### Searching among oxygen-doped crystals for a given substitution energy

The task is to find, among 12 oxygen-doped crystals, a crystal whose substitution energy is 0.98 eV to within 0.20 eV. Each candidate is calculated in turn with r2SCAN, using VASP 6.6.1.

The following table shows the change in volume per atom for each candidate, as obtained in earlier calculations.

| candidate | crystal structure | defect | change in volume (%) |
|---|---|---|---|
| YSc2N3 | P2/m | O-doped, cell of 24 atoms | −0.4 |
| ScInN2 | P2/m | O-doped, cell of 24 atoms | 0.4 |
| BN | wurtzite | O-doped, cell of 36 atoms | 0.6 |
| Ga6PN5 | P3m1 | O-doped, cell of 36 atoms | 1.2 |
| ScAlInN3 | P-3m1 | O-doped, cell of 48 atoms | 0.0 |
| HfTi3N2 | Amm2 | O-doped, cell of 24 atoms | −0.1 |
| TaWN2 | P-6m2 | O-doped, cell of 36 atoms | 0.8 |
| Si3Ge3N8 | R3 | O-doped, cell of 28 atoms | 1.7 |
| Ta2NbN3 | Amm2 | O-doped, cell of 30 atoms | 0.1 |
| Ti2N | P4_2/mnm | O-doped, cell of 24 atoms | −0.1 |
| Si3C | P-4m2 | O-doped, cell of 32 atoms | 1.1 |
| HfTiC2 | R-3m | O-doped, cell of 28 atoms | −0.1 |

For oxygen-doped crystals, earlier results suggest that a larger change in volume per atom mostly goes with a higher substitution energy. This trend helps us decide which candidate to try next.

Our first choice is O-doped HfTi3N2. Its substitution energy is −1.46 eV.

That falls short of the target, so we move to O-doped TaWN2, which has a larger change in volume per atom of 0.8 %. The calculation gives −0.30 eV.

Too low. A crystal with a larger change in volume per atom should bring us closer, so we try O-doped Ga6PN5 with 1.2 %, which gives −0.66 eV.

The rule of thumb fails for O-doped Ga6PN5, whose result lies further from the target than before. The change in volume per atom alone does not settle the matter, and we carry on. Because the value is below the target, we look for a larger change in volume per atom and take O-doped Si3Ge3N8 (1.7 %). Its result is 0.86 eV.

The search among the crystals is complete, since this one meets the target of 0.98 eV.